Calculations with PBEsol in VASP are used to find the share of As replaced by P at which Al2InAs3 (P3m1) has a mean nearest-neighbour distance of 2.3968 Å, within 0.0050 Å. Only the settings 0, 33.3, 50, 83.3 and 100 % are available for runs.

The initial calculation is performed at 50 % and yields 2.4455 Å. The value lies above the target. To establish the direction, a further run is made at 0 %, which gives 2.4871 Å.

The direction of the last step was incorrect. A run on the opposite side, at 83.3 %, gives 2.4064 Å. A straight-line estimate through the last two points gives about 93 %. The nearest available setting is 100 %, and it yields 2.3946 Å. The target of 2.3968 Å is thereby met within the tolerance. No further runs are needed.